We want the strain along [0001] under uniaxial stress at which Ga2TeSe (P-3m1) has a density of 5.38 g/cm³, give or take 0.01 g/cm³. To find it we run PBE+D3(BJ) calculations with VASP. Keep in mind, though, that runs are possible at -3.6, -2.4, -1.2 and 0 % and nowhere in between.

Beginning at 0 %, the result is 5.28 g/cm³. What we have so far is too low. Physics helps here: stretching a crystal usually lowers its density. Following that, the next setting is -2.4 %, and it gives 5.38 g/cm³. That is within the tolerance of the target, so the search stops here.